Which biaxial strain in the (0001) plane puts the band gap of Ga2AsP (P3m1) at 0.95 eV, within 0.04 eV? Calculations with r2SCAN in VASP settle it. Runs are only available at 0, +1.5, +3 and +4.5 %.

A first run at 0 % gives 1.43 eV. The value from the first run, at the edge of the available settings, is too high. That leaves one direction only, and +3 % gives 0.92 eV. That meets the target of 0.95 eV within the tolerance, so no further runs are needed. Between the runs, exactly 0.95 eV corresponds to about +2.82 % by interpolation.